Which biaxial strain in the (111) plane gives MnTe (zinc blende) a strain normal to the plane of -1.5 %, within 0.1 %? This is found by calculation, with PBEsol in VASP. The available settings are -1.5, -0.75, +0.75 and +1.5 %, and no others.

Starting at -0.75 %, the value comes out at 0.8 %. +1.5 % is tried next because the value so far is too high and a crystal that is stretched in a plane usually gets thinner across it. The result is -1.4 %. This is close enough, and the search ends.